### Reaching a set strain normal to the plane in CdNi2O4 (spinel) by changing the biaxial strain in the (110) plane

The question is at which biaxial strain in the (110) plane the strain normal to the plane of CdNi2O4 (spinel) reaches 1.79 %, within 0.20 %. We answer it with PBEsol calculations in VASP. The settings we can actually compute are -1.5, -0.75, +0.75 and +1.5 %, and no others.

At +1.5 % the result is −1.84 %. The value so far is too low. Since a crystal that is stretched in a plane usually gets thinner across it, the next setting to try is −0.75 %, and it gives 0.93 %. A linear estimate through the last two runs points to about −1.45 %. We run the nearest setting, −1.5 %, and obtain 1.85 %. That is within the tolerance, so the search stops here.